Setting the mean nearest-neighbour distance of Si2N2O (Cmc2_1) by thickness of a film with (110) faces

Which thickness of a film with (110) faces gives Si2N2O (Cmc2_1) a mean nearest-neighbour distance of 1.664 Å? A deviation of up to 0.001 Å is accepted. The mean nearest-neighbour distance is calculated with PET-OMat-S+D3(BJ) in UPET 0.3.1. Only 4.7, 9.4, 14.2 and 18.9 Å are open to calculation.

The first run, at 14.2 Å, gives 1.662 Å. That is too low. One run does not show which way to go, so we try 4.7 Å. This gives 1.640 Å. The result moved away from the target, so we reverse and try 18.9 Å. This gives 1.664 Å. The target is 1.664 Å, and this result lies within the tolerance. We stop here.